A target mean nearest-neighbour distance among crystals that contain magnesium

Among 11 crystals that contain magnesium, the aim is to find a crystal with a mean nearest-neighbour distance of 2.20 Å, within 0.03 Å. Each candidate is calculated in turn, using PET-OMat-S+D3(BJ) in UPET. The following table lists the known mean atomic mass of each candidate.

<table>
<tr><th>candidate</th><th>structure</th><th>mean atomic mass (u)</th></tr>
<tr><td>MgInSiN3</td><td>Cc</td><td>35</td></tr>
<tr><td>MgSiP2</td><td>I-42d</td><td>29</td></tr>
<tr><td>Mg4Zn4Te7Se</td><td>Pm</td><td>83</td></tr>
<tr><td>CaMg2N2</td><td>P-3m1</td><td>23</td></tr>
<tr><td>MgZn3Cd2Se6</td><td>P31m</td><td>77</td></tr>
<tr><td>MgZnO2</td><td>Cm</td><td>30</td></tr>
<tr><td>Mg3Zn5Te2Se6</td><td>P1</td><td>71</td></tr>
<tr><td>Mg5TeSe2S2</td><td>R3m</td><td>47</td></tr>
<tr><td>MgZnIn2Si2N6</td><td>P1</td><td>38</td></tr>
<tr><td>MgZnSiGeO6</td><td>R3</td><td>29</td></tr>
<tr><td>MgSiN2</td><td>R-3m</td><td>20</td></tr>
</table>

Among crystals that contain magnesium, earlier results show that those with a higher mean atomic mass mostly have a larger mean nearest-neighbour distance. This guides the choice of the next candidate.

Starting the search, Mg5TeSe2S2 is calculated first and gives 2.52 Å. This is too high, so the next candidate should have a lower mean atomic mass. The choice is CaMg2N2, whose mean atomic mass is 23 u, and it gives 2.20 Å. This crystal is therefore the one the search was looking for, and the search ends after two runs.